The task is to find the pressure at which the lattice parameter a of PbTiO3 (cubic perovskite) reaches 3.930 Å, within 0.003 Å. Calculations with PBEsol in CP2K 2026.2 answer this. Calculations are available only at 0, 2.5, 5, 7.5 and 10 GPa.

A first calculation at 10 GPa yields 3.884 Å. A result that is too low calls for a change of setting. The change is chosen because pressure usually shortens the lattice parameters. 7.5 GPa is taken next. It yields 3.898 Å.

A linear estimate from the last two runs puts the target near 1.8 GPa. The closest setting that can be used is 2.5 GPa. The run there gives 3.930 Å. This value is close enough to the target. The search is complete.

The following table repeats the runs from the text. Their order matches the order in which they were made.

```
pressure (GPa),a (Å)
10,3.884
7.5,3.898
2.5,3.930
```